Searching among crystals that contain sodium for a crystal with a chosen minimum direct gap

This search looks among 11 crystals that contain sodium for a minimum direct gap of 0.525 eV within 0.100 eV. Each candidate is calculated in turn with PBE in GPAW with local orbitals.

Known values of mean atomic mass for the candidates are collected below.

| candidate | mean atomic mass (u) |
|---|---|
| NaCl (rock salt) | 29.22 |
| Na2SbH2Cl (Pm) | 34.20 |
| NaAgCl2 (P4/mmm) | 50.44 |
| Na2SbH2Br (Pm) | 41.61 |
| NaHgAsS3 (Cc) | 65.78 |
| NaLiNbSbS6 (R3) | 43.70 |
| Na2SbH2I (Pm) | 49.44 |
| Na4Au2SbAs (Amm2) | 85.32 |
| Na4Ag2SbAs (Amm2) | 63.05 |
| NaLiC2 (Imm2) | 13.49 |
| NaInF4 (R-3m) | 35.63 |

For crystals that contain sodium, earlier results indicate that minimum direct gap mostly falls where mean atomic mass is higher. The search uses this to pick candidates.

1. Starting with Na2SbH2Br, the calculation gives 0.863 eV.
2. Too high. Next is NaLiNbSbS6, whose mean atomic mass of 43.70 u is higher, with a result of 0.539 eV.

With this result the crystal that was looked for has been found.